Candidates are 9 crystals of three elements. Want maximum zone-centre phonon frequency without LO shift at 254.47 cm⁻¹, within 30.00 cm⁻¹. PET-OMat-S+D3(BJ) in UPET 0.3.1, one at a time.

Each candidate's mean atomic mass is already available. Here it is.

```
candidate  structure  mean atomic mass (u)
LiNbO3          C2/m                 29.57
MgB2Br8        P-3m1                 62.29
SiSeS           P3m1                 46.37
CaCdI4          P2/m                110.01
BeMoO4         F-43m                 28.16
Ru4SiGe3          R3                 81.28
ZrSiO4          Cmmm                 30.55
Sb2TeSe2        R-3m                105.81
YGaN2          P-4m2                 46.66
```

Among crystals of three elements, earlier results link a higher mean atomic mass to a lower maximum zone-centre phonon frequency without LO shift in most cases. The choice follows this.

First calculation, LiNbO3: 736.81 cm⁻¹. Over target, so higher mean atomic mass next. Candidate MgB2Br8, mean atomic mass 62.29 u. Result: 629.89 cm⁻¹. Too high. Next comes Sb2TeSe2, whose mean atomic mass is higher at 105.81 u. Its result is 180.65 cm⁻¹. Too low a result points to a lower mean atomic mass, and Ru4SiGe3, at 81.28 u, is calculated next, yielding 408.57 cm⁻¹. End of search. Going by the results and the rule used, the mean atomic mass we want is between 81.28 u and 105.81 u. No candidate left to try is in that window. Nearest so far: Sb2TeSe2 (180.65 cm⁻¹).